### Finding a crystal with a given band gap among crystals that contain germanium

The aim is to identify, among 10 crystals that contain germanium, one with a band gap of 1.3 eV (within 0.1 eV), calculating candidates one after another with GAM in VASP 6.6.1. For every crystal, the structure entering these calculations had first been relaxed with r2SCAN.

The table that follows gives the mean atomic mass of each candidate, known in advance.

\begin{tabular}{lrr}
\hline
candidate & structure & mean atomic mass (u) \\
\hline
Ge3SnO8 & Immm & 39 \\
GeSnO4 & I4\_1md & 43 \\
Si3Ge2SnN8 & Cc & 33 \\
HfSi3Ge2N8 & Cc & 37 \\
Cu2GeTe3 & Imm2 & 97 \\
GeO2 & rutile & 35 \\
MnCu4HgGe2Te8 & Amm2 & 105 \\
Cu2HgGeTe4 & I-42m & 114 \\
HfCo4Ge6 & I-42m & 77 \\
GeSn3O8 & Immm & 46 \\
\hline
\end{tabular}

Among crystals that contain germanium, a higher mean atomic mass has mostly gone with a smaller band gap in earlier results, and the choice of candidates follows this trend.

Calculation starts with HfSi3Ge2N8, which gives 3.2 eV. Too high. A crystal with a higher mean atomic mass is chosen, Cu2GeTe3 (97 u), and gives 0.0 eV. Joining the last two results by a straight line gives an estimated mean atomic mass of about 73 u, and HfCo4Ge6, with 77 u, is the closest candidate left. Its result is 0.0 eV. Since the value is below the target, the next choice is GeSnO4, whose mean atomic mass is lower at 43 u. The result is 1.4 eV. This matches 1.3 eV within the tolerance, and the search ends with this crystal.